The question was at which pressure the density of SiO2 (P3_221) would reach 2.83 g/cm³, within 0.02 g/cm³. Calculations with PET-OMat-S in UPET were used to answer it. Only the settings 0, 1.5, 3 and 6 GPa were open to calculation.

The first run, at 3 GPa, gave 2.68 g/cm³.

Because pressure raises the density, and the value up to this point was too low, 6 GPa was taken as the next setting. It yielded 2.84 g/cm³. Since the value was within the tolerance, the search concluded, having required two runs in all.